## Target mean nearest-neighbour distance of Mg5Hg3 (P6_3/mcm): search over shear strain between [1-100] and [11-20]

For Mg5Hg3 (P6_3/mcm), the shear strain between [1-100] and [11-20] is varied until the mean nearest-neighbour distance is 2.8152 Å within 0.0010 Å. All runs use PET-MAD-S 1.6 in UPET. No settings other than 0, +1.5, +3 and +4.5 % are available for runs.

Starting at 0 % gives 2.8314 Å. The result of the first run, made at an end of the range, is too high. Only settings on one side are left, and +1.5 % comes next, giving 2.8260 Å.

The last two runs, joined by a straight line, put the target at about +4.5 %. The run at +4.5 %, nearest available, gives 2.8125 Å. Since the target falls between the results at +1.5 % and +4.5 %, the next run is at +3 %: 2.8191 Å. No setting meets the tolerance. The target of 2.8152 Å lies between the results for the neighbouring settings +3 % and +4.5 %, but neither is close enough. The closer is +4.5 %, with 2.8125 Å. A straight line between the two reaches the target at about +3.9 %.